**A target shear modulus among crystals of space group P4/mmm that contain platinum**

We have 12 crystals of space group P4/mmm that contain platinum. We want one with a shear modulus of 63.3 GPa, give or take 2.0 GPa. Each candidate is calculated in turn with PET-OMat-S in UPET.

The volume per atom of every candidate is known from earlier calculations. Here they are.

```
candidate   volume per atom (Å³)
Pt4SiGe                   16.435
Ga2PtRu                   14.470
Fe4Ni3Pt                  11.917
NiCu6Pt                   12.181
MnFe4Co2Pt                12.166
Ag2PtIr                   16.291
LuIn2Pt                   21.302
MnFe3Pt2                  12.766
Fe3Co4Pt                  11.982
Mn5Ni2Pt3                 13.902
ZnPt                      14.619
Al4Co2NiPt                12.502
```

Earlier results for crystals of space group P4/mmm that contain platinum show a trend. Those with a larger volume per atom mostly have a lower shear modulus. We use this to guide the choice. First candidate: LuIn2Pt, with a shear modulus of 29.5 GPa. Below the target, so we move to a smaller volume per atom. Pt4SiGe (16.435 Å³) yields 56.3 GPa. Linear estimate from the last two results: volume per atom about 15.164 Å³. Closest remaining candidate ZnPt (14.619 Å³) gives 63.4 GPa. That crystal meets the target of 63.3 GPa. The search ends after three runs.